Using PET-OMat-S in UPET, we vary the biaxial strain in the (110) plane for ThAl2Au2 (P4/nmm) until its density comes to 11.153 g/cm³, within 0.020 g/cm³. Runs are possible only at the following settings: -1.5, -0.75, 0, +0.75 and +1.5 %.

Our first run is at 0 %. It yields 11.079 g/cm³.

The value so far is too low. Since stretching a crystal usually lowers its density, the next run uses −0.75 %, which gives 11.160 g/cm³. At −0.75 %, the result of 11.160 g/cm³ meets the target of 11.153 g/cm³, after two runs.